# Determination of the biaxial strain in the (001) plane at which ZrNbPb2O6 (P4/mmm) attains a target density

Target: a density of 7.897 g/cm³ (tolerance 0.020 g/cm³) for ZrNbPb2O6 (P4/mmm), adjusted through the biaxial strain in the (001) plane. Method: CHGNet 0.3.0, the chgnet package. Within this data set, the setting takes the values -1, 0, +1 and +2 % only.

The first run, at 0 %, gives 8.003 g/cm³. The result is too high. The side of the next step is fixed by the fact that stretching a crystal usually lowers its density, and the run at +2 % gave 7.799 g/cm³. A linear estimate based on the last two runs gives about +1.0 %. Of the available settings, +1 % is closest. It yields 7.902 g/cm³. This is within the tolerance, and the search ends after three runs.

The runs are collected below in the order in which they were made.

```
strain (%)  density (g/cm³)
0                     8.003
2                     7.799
1                     7.902
```